At what pressure would the minimum direct gap of YScAlN3 (Imm2) reach 1.26 eV, within 0.01 eV? Calculations with BLYP in VASP 6.6.1 were used to find out. Only a fixed set of settings was available for the simulations: 0, 4, 8 and 12 GPa.

The search began at 0 GPa, which gave 1.35 eV. An extreme setting opened the search and produced a value above the target. The next step therefore went the only way left, to 4 GPa, where the result was 1.29 eV. Since the last step had not gone far enough, a run at 8 GPa followed. It gave 1.24 eV. The target of 1.26 eV lay between the results for 4 GPa and 8 GPa, two neighbouring settings, but neither came within the tolerance. The closer of the two was 8 GPa, at 1.24 eV. A straight line between the two results reached the target at about 6.4 GPa.